**Screening crystals of four elements by Debye temperature**

We search 10 crystals of four elements for a Debye temperature of 369.6 K, within 8.0 K. Candidates are calculated one by one with PET-MAD-S 1.6 in UPET. As a guide, here is the known mean atomic mass of every candidate.

```
candidate,structure,mean atomic mass (u)
Al6SbAs2P3,Pm,43.9
ScCu2IN2,P-6m2,54.5
BaCd2TeC,P3m1,100.4
Cu2HgSiS4,I-42m,60.5
CaZrAg2Pb2,P-62m,126.9
YAlAg2H8,I-4,28.3
Mg5Hg3SeS7,P3m1,64.2
Li5GaTeN2,P4/mmm,28.9
AlGa5As3P3,Pm,57.8
Ti3VWSi3,P6_322,57.8
```

Earlier results for crystals of four elements link the two properties: a higher mean atomic mass usually means a lower Debye temperature. We use this to choose. The first calculation, for Mg5Hg3SeS7, gives a Debye temperature of 228.6 K. That is too low. So we take a crystal with a lower mean atomic mass: Li5GaTeN2, at 28.9 u. It gives 373.3 K. This is the crystal we looked for.